Which of these 12 crystals that contain oxygen has a band gap of 6.0 eV, within 0.3 eV? We calculate the band gap with PBEsol+D3(BJ) in GPAW, one candidate at a time. The following table gives the volume per atom for each candidate, as obtained in earlier calculations.

| candidate | volume per atom (Å³) |
|---|---|
| SiO2 (fluorite) | 7.8 |
| LiAlO2 (R-3m) | 8.0 |
| GeO2 (Fd-3m) | 21.4 |
| GaCuO2 (P6_3/mmc) | 11.0 |
| Mg3Zn3Se4O2 (R32) | 18.8 |
| SiO2 (P3_221) | 12.4 |
| GaCuO2 (R-3m) | 11.0 |
| KGaTeO (Pmm2) | 24.2 |
| SrAgO2 (P4/mmm) | 14.1 |
| BeO (rock salt) | 5.9 |
| AlHO2 (Pnnm) | 6.9 |
| Cu3IO (Pm-3m) | 14.0 |

Among crystals that contain oxygen, a larger volume per atom has mostly gone with a smaller band gap in earlier results. This tells us where to look first. Our first calculation is for SiO2 (fluorite), with a result of 1.9 eV. That is too low, so we turn to a crystal with a smaller volume per atom: BeO, with 5.9 Å³. It gives 8.3 eV. From the last two results, a straight line suggests a volume per atom of roughly 6.6 Å³. Among the candidates still open, AlHO2 is closest with 6.9 Å³. It gives 6.2 eV. This result agrees with 6.0 eV within the tolerance, and the search ends with this crystal after three runs.